**Finding a crystal with a given minimum direct gap among crystals that contain lead**

We now ask which of 12 crystals that contain lead has a minimum direct gap of 6.46 eV, within 0.20 eV, calculating the minimum direct gap for one candidate at a time with r2SCAN in VASP 6.6.1. The crystal structures used here had been relaxed beforehand with LDA.

We already know the mean atomic mass of all the candidates, and it is given in the following table.

```
candidate	structure	mean atomic mass (u)
ZnPb2SeS2	Cm	103.8
BaZr2PbO6	Amm2	62.3
PbS	rock salt	119.6
CaTi2PbO6	P4/mmm	43.9
HfSnPb2O6	P4/mmm	80.8
ZnPbTeSe	P3m1	119.8
ZrHfPb2O6	Pmm2	78.0
Ti2SnPbO6	P4/mmm	51.8
PbSe	rock salt	143.1
Pb3AsPO8	R3m	65.8
Sr2SnPbO6	P4/mmm	59.7
SiPbF6	R-3	43.7
```

Our choice is guided by earlier results for crystals that contain lead, in which a higher mean atomic mass mostly went along with a smaller minimum direct gap.

The first candidate is BaZr2PbO6, and the calculation gives a minimum direct gap of 4.38 eV.

Since the value is too low, the search turns to a lower mean atomic mass, choosing SiPbF6 (43.7 u). It gives 6.37 eV.

With this result inside the tolerance, we have found the crystal we were looking for.